Among 16 crystals of space group Cmmm that contain aluminium, a crystal with a longitudinal speed of sound of 5.4 km/s, within 0.1 km/s, is sought. The candidates are calculated individually with PET-OMAD-S in UPET. Each candidate is listed below together with its known mean atomic mass.

```
candidate	mean atomic mass (u)
Y2ScAlN4	38.22
Y2Sc4AlGaN8	35.40
Al4RuMo	50.82
Al3Rh2Ir	79.83
Al3Ni5	46.80
AlGaCu10Hg4	95.91
BaLaAl8	49.21
Al3Pt5	132.04
Ti4Al3Si	37.56
Al6CuRu5	60.90
HfNbAl6	54.16
TaNbAl6	54.47
Hf2AlGa	113.42
BaNaAl8	37.62
Al3Pd5	76.63
YVAl6	37.72
```

Earlier results for crystals of space group Cmmm that contain aluminium show that those with a higher mean atomic mass mostly have a lower longitudinal speed of sound. This relation guides the choice of the next candidate.

1. The first candidate is HfNbAl6, with a longitudinal speed of sound of 6.4 km/s.
2. Being too high, the last result points to a higher mean atomic mass. Al3Pd5, with 76.63 u, is calculated next and gives 5.3 km/s.

Since the value is sufficiently close to the target of 5.4 km/s, this is the crystal that was being looked for. The search required two runs.